Problem: for SiC (R3m), which biaxial strain in the (0001) plane brings the mean nearest-neighbour distance to 1.876 Å within 0.001 Å? Each trial is a Tersoff calculation in LAMMPS. Only the settings -1.5, -0.75, 0, +0.75 and +1.5 % can be used for runs.

At 0 %, the first run gives 1.871 Å. Because stretching a crystal usually moves its atoms apart, a result that is too low calls for +1.5 % next. It gives 1.875 Å. This is within the tolerance, and the search stops here, after two runs.